The question here is what strain along [110] under uniaxial stress brings the transverse strain of SrHfO3 (I4/mcm) to -0.117 %, within 0.030 %. Runs with HSE06 in VASP are used to find it. Calculations exist at -1.5, -0.75, +0.75 and +1.5 %. Settings in between were not run.

A first run is made at +1.5 %. It gives -0.257 %. So far the value is too low. It is known that a crystal that is stretched in one direction usually shrinks across it. This points to -0.75 % as the next setting, and the run there gives 0.132 %.

A linear estimate from the last two runs gives about +0.69 %. The next run is therefore at +0.75 %, the nearest available setting, and the result is -0.129 %. Since this falls within the tolerance, the search is complete.

Below, the runs described in this section are gathered in one table, kept in the order in which they were made.

\begin{tabular}{lr}
\hline
strain (\%) & transverse strain (\%) \\
\hline
1.5 & -0.257 \\
-0.75 & 0.132 \\
0.75 & -0.129 \\
\hline
\end{tabular}